We search 15 crystals of three elements for a volume per atom of 9.158 Å³, within 0.900 Å³, calculating one candidate at a time with r2SCAN in the unnamed plane-wave code.

The table below gives the mean atomic mass of each candidate, which is already known.

```json
[
  {"candidate": "NaSbTe2", "structure": "R-3m", "mean atomic mass (u)": 99.99},
  {"candidate": "NaAlS2", "structure": "I-42d", "mean atomic mass (u)": 28.52},
  {"candidate": "K3MoI6", "structure": "Fm-3m", "mean atomic mass (u)": 97.46},
  {"candidate": "SrAl2Ge2", "structure": "P-3m1", "mean atomic mass (u)": 57.37},
  {"candidate": "VSiGe", "structure": "F222", "mean atomic mass (u)": 50.55},
  {"candidate": "Ga5CuSe8", "structure": "F-43m", "mean atomic mass (u)": 74.57},
  {"candidate": "Ga2CO", "structure": "R3m", "mean atomic mass (u)": 41.86},
  {"candidate": "GaIn3Se4", "structure": "Cmmm", "mean atomic mass (u)": 91.26},
  {"candidate": "HfTi3O8", "structure": "I4/mmm", "mean atomic mass (u)": 37.51},
  {"candidate": "Cr3CuN", "structure": "Pm-3m", "mean atomic mass (u)": 46.71},
  {"candidate": "NbVN2", "structure": "P-6", "mean atomic mass (u)": 42.97},
  {"candidate": "LaCdIr", "structure": "P-62m", "mean atomic mass (u)": 147.85},
  {"candidate": "TaNbC", "structure": "P-3m1", "mean atomic mass (u)": 95.29},
  {"candidate": "LiGaTe2", "structure": "I-42d", "mean atomic mass (u)": 82.97},
  {"candidate": "ZrSeO", "structure": "P2_13", "mean atomic mass (u)": 62.06}
]
```

To decide which candidate to try, we rely on earlier results for crystals of three elements, in which those with a higher mean atomic mass mostly also have a larger volume per atom. We start with VSiGe and obtain a volume per atom of 13.493 Å³. Since the result is above the target, we turn to a crystal with a lower mean atomic mass, namely HfTi3O8 (37.51 u). It gives 9.603 Å³. We have therefore found the crystal in question and can stop here.